This search sought the biaxial strain in the (110) plane giving V2CN (P4/mmm) a mean nearest-neighbour distance of 2.0122 Å, within 0.0020 Å. All runs used r2SCAN with VASP. Runs were possible only at -2.4, -1.6, -0.8 and 0 %.

Run 1 was made at 0 % and gave 2.0623 Å. The value so far was too high. Since stretching a crystal usually moves its atoms apart, the next run used -1.6 %, which gave 2.0293 Å. The last two results, joined by a straight line, pointed to about -2.43 %. The nearest setting was -2.4 %, which gave 2.0128 Å. The result fell inside the tolerance, so no further runs were made. The search took three runs.